This section searches 13 crystals that contain indium for a band gap of 0.5 eV, within 0.1 eV. Calculations are done individually with GPAW, using PBE+D3(BJ).

Candidates and their known mean atomic masses:

| candidate | structure | mean atomic mass (u) |
|---|---|---|
| AgInTe2 | I-42d | 119 |
| InAgCl4 | C2/m | 61 |
| GaInSe3 | R3m | 84 |
| GaIn3S4 | Cm | 68 |
| AlInTeSe | Pm | 87 |
| ScIn2BiP2 | P-6m2 | 91 |
| LiInPBr | R3m | 58 |
| In6Te5S | Cm | 113 |
| AlGaIn2Se6 | Cm | 80 |
| NbInP2I2 | P2/m | 87 |
| Ga3In5Se6S2 | P3m1 | 83 |
| GaIn2Sb2As | P3m1 | 103 |
| Ga2In2TeS3 | Cm | 74 |

Among crystals that contain indium, a higher mean atomic mass has mostly been found together with a smaller band gap in earlier results. This trend is used to select candidates. The search starts with AlGaIn2Se6, which gives 0.9 eV. Since the value is above the target, ScIn2BiP2 is chosen next for its higher mean atomic mass of 91 u. It yields 0.0 eV. From a straight line through the two most recent results, the target lies at a mean atomic mass of about 85 u. The next run is therefore GaInSe3 (mean atomic mass 84 u), giving 0.3 eV. The linear estimate is a mean atomic mass of about 79 u. Among the candidates not yet calculated, Ga3In5Se6S2 is closest with 83 u. It gives 0.5 eV. This meets the target of 0.5 eV, so the search ends with this crystal after four runs.